Which strain along [001] under uniaxial stress gives SnO2 (rutile) the wanted band gap

This entry records a search over strain along [001] under uniaxial stress for SnO2 (rutile). The target is a band gap of 0.495 eV, within 0.010 eV, and each run is an LDA calculation in SIESTA. The available runs cover -2, -1, 0, +1 and +2 % and nothing in between.

At 0 % the result is 0.596 eV. The value is too high. With a single run I cannot tell the direction, so I make a second run at +1 %, which gives 0.531 eV. By a linear estimate from the last two runs, the target lies near +1.6 %. I run the closest available setting, +2 %, and get 0.469 eV. Neither +1 % nor +2 % gives a result within the tolerance, although these neighbouring settings bracket the target of 0.495 eV. +2 % is the closer of the two, with 0.469 eV. If the value changes linearly between them, the target lies at about +1.6 %.